**Zr2Ni (I4/mcm): pressure needed for a chosen lattice parameter a**

Target: a lattice parameter a of 6.3419 Å for Zr2Ni (I4/mcm), within 0.0060 Å, to be reached by adjusting the pressure. Runs use PET-OMAD-S in UPET. Runs are possible only at 0, 2, 4 and 6 GPa.

First run at 0 GPa gives 6.4218 Å. Pressure usually shortens the lattice parameters. With the current value too high, that points to 4 GPa, which gives 6.3585 Å. The last change moved toward the target without reaching it, so 6 GPa is next and gives 6.3297 Å. The target of 6.3419 Å is bracketed by 4 GPa and 6 GPa, adjacent settings whose results both fall outside the tolerance. The nearer one is 6 GPa (6.3297 Å). By straight-line interpolation the target would be reached at about 5.2 GPa.

All runs above, in order of execution:

<table>
<tr><th>pressure (GPa)</th><th>a (Å)</th></tr>
<tr><td>0</td><td>6.4218</td></tr>
<tr><td>4</td><td>6.3585</td></tr>
<tr><td>6</td><td>6.3297</td></tr>
</table>